Which biaxial strain in the (001) plane gives ZnS (zinc blende) a density of 3.99 g/cm³, to within 0.01 g/cm³? We find out by calculating with optB88-vdW in VASP 6.6.1. We can only run calculations at -3, -1.5, 0, +1.5 and +3 %, so those are the settings we have to work with.

At 0 %, our first calculation gives 4.04 g/cm³. Right now we are too high. Here the physics helps: stretching a crystal usually lowers its density. That points us to +3 %, which gives 3.95 g/cm³.

The linear estimate from the last two runs puts the target at about +1.7 %. So we go to +1.5 %, the nearest setting we have, which gives 3.99 g/cm³. That falls inside the tolerance around the target, and we are done after three runs.